Among 10 crystals of space group Cm, a crystal with a band gap of 2.0 eV, within 0.1 eV, is sought. Each candidate is calculated in turn with revPBE using SIESTA. Previously calculated values of mean nearest-neighbour distance are as follows.

```
candidate    mean nearest-neighbour distance (Å)
Hg4TeSeS2                                   2.63
Mg2Cd2TeSe3                                 2.69
MgZnSi2O6                                   1.79
MgZnCd4O6                                   2.26
AlGa5N6                                     1.96
AlGa5P6                                     2.41
AlGa5Sb6                                    2.72
AlGa5As6                                    2.52
WMo7N8                                      2.16
AlGa5Bi6                                    2.82
```

Earlier results for crystals of space group Cm show that a larger mean nearest-neighbour distance mostly comes with a smaller band gap. This trend guides the choice of candidates. The search starts with WMo7N8, which gives 0.0 eV. Too low. Moving to a smaller mean nearest-neighbour distance, the next candidate is MgZnSi2O6 (1.79 Å), with a result of 3.1 eV. Drawing a straight line through the two latest results gives a mean nearest-neighbour distance of roughly 1.92 Å. Among the candidates left, AlGa5N6 (1.96 Å) is closest and gives 2.0 eV. This crystal therefore meets the criterion, and the search stops after three runs.